The aim was a change in volume per atom of -5.016 % for Mn3CdTe4 (P-3m1), within 0.300 %, by varying the pressure. Calculations used PBE in SIESTA. Only 1.5, 3, 4.5 and 6 GPa are available as settings for the runs.

We started at 6 GPa. This gives -9.341 %. An extreme setting was tried first. It gave a value that was too low, which left settings on one side only. The second run, with 3 GPa, gave -5.077 %. This meets the target within the tolerance. The search required two runs.